We search for the strain along [001] under uniaxial stress that gives Li2CrF6 (P4_2/mnm) a volume per atom of 10.850 Å³ within 0.006 Å³. The volume per atom is calculated with PET-OMat-S in UPET. Only the settings -0.5, 0, +0.5 and +1 % are available for calculation.

Run 1 is at 0 % and gives 10.836 Å³. The last result was too low. The relevant physical fact is that stretching a crystal usually gives it more volume. Accordingly, +1 % was chosen next. This run gave 10.895 Å³. Between 0 % and +1 % the value crosses the target. At +0.5 %, within that range, the result is 10.865 Å³. The search stops at the neighbouring settings 0 % and +0.5 %. The target of 10.850 Å³ lies between the two results. Neither of them is within the tolerance. We report 0 % as the closest, with 10.836 Å³. A straight-line estimate between the two gives about +0.24 %.

All runs described above are collected in the following table in chronological order.

| strain (%) | volume per atom (Å³) |
|---|---|
| 0 | 10.836 |
| 1 | 10.895 |
| 0.5 | 10.865 |